### Searching among crystals of three elements for a chosen effective electron mass

To find a crystal among 12 crystals of three elements whose effective electron mass is 0.48 mₑ, within 0.02 mₑ, we run optB88-vdW calculations in SIESTA 5.4.2 for one candidate at a time.

The table below lists the minimum direct gap of each candidate, taken from earlier calculations.

| candidate | structure | minimum direct gap (eV) |
|---|---|---|
| SrH4O3 | Pmc2_1 | 4.44 |
| Ga2InN3 | I-4m2 | 0.54 |
| K2CuAs | Cmcm | 1.32 |
| MgZnO2 | P-4m2 | 2.06 |
| AlIn4P5 | R3m | 0.70 |
| LiScO2 | P4_12_12 | 4.30 |
| InCu7O4 | C2/m | 0.78 |
| BaSrF4 | R-3m | 6.65 |
| SnCO4 | C2 | 1.61 |
| Na4Br3Cl | Pm-3m | 4.51 |
| NaBiO3 | R-3 | 0.90 |
| Ge7SnTe8 | Cm | 0.63 |

Earlier results help here. Among crystals of three elements, those whose minimum direct gap is larger mostly have an effective electron mass that is larger, and this guides the choice.

A first calculation for SnCO4 yields an effective electron mass of 0.44 mₑ. Since the result is too low, we move to MgZnO2, whose minimum direct gap of 2.06 eV is larger. Its result is 0.26 mₑ. Here the rule of thumb fails: MgZnO2 lies further from the target, which shows that the minimum direct gap is not the only factor. Being below the target, this points to a larger minimum direct gap, so we try Na4Br3Cl at 4.51 eV. It yields 0.34 mₑ. Being below the target, this points to a larger minimum direct gap, so we try BaSrF4 at 6.65 eV. It yields 0.48 mₑ. That settles the search: this crystal is the one that was looked for.